Which of 16 crystals that contain barium attains a formation energy of -3.20 eV/atom, within a tolerance of 0.10 eV/atom? Candidates are calculated in turn, at the PBE level in VASP. Previous calculations provide the mean nearest-neighbour distance for all of the candidates. These values are given below.

```
candidate,structure,mean nearest-neighbour distance (Å)
BaYbPI,R3m,3.10
Ba4NaSb3O,I4/mcm,2.88
Ba2MnReSb4,I-4m2,3.00
Ba3InCdSb4,Cm,3.18
BaAu4Bi2,R-3m,2.97
BaSrHf2S6,P-6m2,2.72
Ba3SrCl4O2,Cm,2.71
BaSc2SnO6,R3,2.13
Ba2ZrRuO6,C2/m,2.19
BaNi2GeSn,I4mm,2.63
Ba2ZrTiO6,Pmm2,2.16
Ba4Nb2O9,P-3m1,2.18
BaSrCuO3,Imm2,2.18
Ba2VSnO6,P4/mmm,2.17
Ba4BiSb,I4mm,3.60
BaSr3In4O10,P1,2.20
```

For crystals that contain barium, previous results indicate that the formation energy tends to be higher when the mean nearest-neighbour distance is larger. This tendency informs which candidate is tried.

For Ba3SrCl4O2, the first crystal calculated, the formation energy is -2.60 eV/atom. The value lies above the target, and BaNi2GeSn, whose mean nearest-neighbour distance of 2.63 Å is smaller, is tried next. The result is -0.41 eV/atom. The calculation for BaNi2GeSn runs counter to the rule of thumb and takes the result further from the target. Clearly, the mean nearest-neighbour distance is not the whole story, and the search continues. To lower the result, a candidate with a smaller mean nearest-neighbour distance is needed, and Ba2ZrTiO6 (2.16 Å) is calculated next, giving -3.19 eV/atom. After three runs, Ba2ZrTiO6 is found to meet the target of -3.20 eV/atom, with -3.19 eV/atom.